Finding a crystal of a chosen formation energy among crystals that contain zirconium

Target: a formation energy of -0.80 eV/atom, within 0.10 eV/atom, among 9 crystals that contain zirconium. Each candidate is calculated in turn with LDA in GPAW.

The candidates and their mean nearest-neighbour distance, taken from earlier calculations:

<table>
<tr><th>candidate</th><th>mean nearest-neighbour distance (Å)</th></tr>
<tr><td>Ba2ZrSnO6 (Fm-3m)</td><td>2.22</td></tr>
<tr><td>ZrSiC2 (Cm)</td><td>1.95</td></tr>
<tr><td>ZrTaC2 (P4/mmm)</td><td>2.25</td></tr>
<tr><td>ZrNbO4 (P-4m2)</td><td>2.04</td></tr>
<tr><td>ZrTiN2 (C2/m)</td><td>2.13</td></tr>
<tr><td>YZrHf2 (Pmm2)</td><td>3.11</td></tr>
<tr><td>ZrB2 (P6/mmm)</td><td>2.04</td></tr>
<tr><td>ZrHfSiGeO8 (I-4m2)</td><td>1.76</td></tr>
<tr><td>Zr3Hg (Pm-3n)</td><td>2.81</td></tr>
</table>

Among crystals that contain zirconium, a larger mean nearest-neighbour distance has mostly gone with a higher formation energy in earlier results. The choice is guided by this. For ZrHfSiGeO8, taken first, the formation energy is -3.21 eV/atom. Too low. Next comes ZrTaC2, whose mean nearest-neighbour distance is larger (2.25 Å). Result: -0.84 eV/atom. This crystal is the one sought, and the search ends.